There are 12 films that contain selenium to choose from. The aim is an electron affinity of 5.0 eV, within 0.1 eV. Candidates are calculated one after the other with PBE in GPAW 26.7.0. We already have the band gap of each candidate from earlier calculations. The values are as follows.

| candidate | crystal structure | film | band gap (eV) |
|---|---|---|---|
| ZnHgSeS(11-20) | P3m1 | 8.3 Å | 1.378 |
| AlAgSeS(010) | Cc | 4.2 Å | 2.705 |
| SnPb3Te3Se(110) | P4/mmm | 6.4 Å | 0.906 |
| GaAgSe2(110) | I-42d | 4.3 Å | 2.166 |
| Hg5Te3Se2(100) | C2 | 15.4 Å | 0.501 |
| Li3PSe4(100) | I-42m | 14.9 Å | 1.335 |
| BiSb3Te4Se2(010) | Cm | 4.2 Å | 1.596 |
| HgSe(110) | zinc blende | 11.1 Å | 0.355 |
| Y2Se2S(11-20) | P-6m2 | 4.4 Å | 0.954 |
| TeSe(100) | C2 | 22.0 Å | 0.646 |
| MgCdSe2(10-10) | P6_3mc | 11.2 Å | 1.194 |
| GeSnSe2(11-20) | R3m | 8.2 Å | 0.868 |

Earlier results for films that contain selenium help here. In them, band gap and electron affinity mostly move in opposite directions. The choice of candidate follows from this.

1. First, GaAgSe2(110) is calculated. Its electron affinity is 3.8 eV.
2. This is below the target. A smaller band gap should help. TeSe(100) has a band gap of 0.646 eV, and its result is 4.6 eV.
3. The value is too low. We therefore choose a crystal with a smaller band gap. That crystal is HgSe(110), with 0.355 eV. It gives 5.0 eV.

This is within the tolerance of the target. This crystal is the one we were looking for.